This section looks at the density of TaReMo2S8 (P2/m). We look for the pressure where it equals 6.81 g/cm³, within 0.02 g/cm³. All runs use rev-vdW-DF2 in VASP. The runs are limited to 0, 1.5, 3 and 4.5 GPa.

We begin with a run at 0 GPa. It gives 6.33 g/cm³. It is known that pressure raises the density. The current value is too low, so the next setting was 3 GPa. This run gave 6.68 g/cm³. We draw a straight line through the last two results. It meets the target at about 4.1 GPa. So we run at 4.5 GPa, the closest available setting, and get 6.81 g/cm³. That is close enough to the target of 6.81 g/cm³. The search stops here.

Every run from the steps above appears in the table below, with the first run at the top.

```
pressure (GPa)  density (g/cm³)
0                          6.33
3                          6.68
4.5                        6.81
```